Among 11 crystals of space group P4/mmm that contain nitrogen, we looked for a crystal whose Debye temperature came to 735.8 K, to within 8.0 K, running PBEsol in SIESTA 5.4.2 for one candidate at a time. This was the mean atomic mass we already knew for each candidate:

| candidate | mean atomic mass (u) |
|---|---|
| Sc3InN4 | 38.21 |
| ZrMoN2 | 53.80 |
| ZrTiN2 | 41.78 |
| ScInN2 | 46.95 |
| Nb2SiN | 56.98 |
| ZrHfN2 | 74.43 |
| ZrNbCN | 52.54 |
| Sc5InN6 | 35.30 |
| Zr2CN | 52.12 |
| HfTiN2 | 63.59 |
| ZrTaCN | 74.55 |

The choice was guided by earlier results for crystals of space group P4/mmm that contain nitrogen, where those with a higher mean atomic mass mostly had a lower Debye temperature. Our first calculation was for ZrHfN2 and gave a Debye temperature of 578.1 K. It was too low, so we went for a crystal with a lower mean atomic mass. That was Zr2CN, at 52.12 u, and it came out at 733.4 K. So this crystal was the one, and the search ended.